**Finding the share of Se replaced by S that gives TaMoSe4 (single layer) a chosen lattice parameter b**

We want to know at which share of Se replaced by S the lattice parameter b of TaMoSe4 (single layer) comes to 5.73 Å, allowing a deviation of 0.01 Å. Calculations with LDA in VASP 6.6.1 give the answer. The runs can only be made at the following settings: 0, 25, 50, 75 and 100 %.

The search begins with a run at 0 %, which gives 5.78 Å. The first run used a setting at one end of the range, and its value came out too high. Only settings on one side remain, so the next run uses 25 %. It gives 5.73 Å. This meets the tolerance, and the search finishes.